**Target band gap within sheets that contain platinum**

Among 10 sheets that contain platinum, the search looks for a band gap of 0.597 eV, within 0.020 eV. Each candidate is calculated in turn with PBE+D3(BJ) in VASP 6.6.1. The table lists the mean nearest-neighbour distance of every candidate, taken from earlier calculations.

```json
[
  {"candidate": "Pt4SeS7", "form": "3 layers", "mean nearest-neighbour distance (Å)": 2.3989},
  {"candidate": "Pt4SnSe10", "form": "single layer", "mean nearest-neighbour distance (Å)": 2.5289},
  {"candidate": "HfPt3Se5S3", "form": "single layer", "mean nearest-neighbour distance (Å)": 2.4659},
  {"candidate": "PtS2", "form": "3 layers", "mean nearest-neighbour distance (Å)": 2.3894},
  {"candidate": "TaPtAs2Br2", "form": "2 layers", "mean nearest-neighbour distance (Å)": 2.5905},
  {"candidate": "PtPI", "form": "2 layers", "mean nearest-neighbour distance (Å)": 2.5508},
  {"candidate": "ZrPtTe2Se2", "form": "single layer", "mean nearest-neighbour distance (Å)": 2.6219},
  {"candidate": "ZrPtSe2S2", "form": "4 layers", "mean nearest-neighbour distance (Å)": 2.4794},
  {"candidate": "Pt2TeSe2S", "form": "single layer", "mean nearest-neighbour distance (Å)": 2.5274},
  {"candidate": "Pt3Te2Se4", "form": "single layer", "mean nearest-neighbour distance (Å)": 2.5785}
]
```

Earlier results show a pattern for sheets that contain platinum. Those with a larger mean nearest-neighbour distance mostly have a smaller band gap, which guides the next pick.

Calculated first, HfPt3Se5S3 has a band gap of 0.501 eV. The result falls short, so the search moves to a smaller mean nearest-neighbour distance: Pt4SeS7 (2.3989 Å) yields 0.490 eV. The result for Pt4SeS7 moved away from the target, against the rule of thumb. Mean nearest-neighbour distance is not all that counts. The search goes on. To bring the value up, PtS2 follows, whose mean nearest-neighbour distance of 2.3894 Å is smaller. Result: 0.588 eV. The match to 0.597 eV identifies this crystal as the one sought. Three runs were made in all.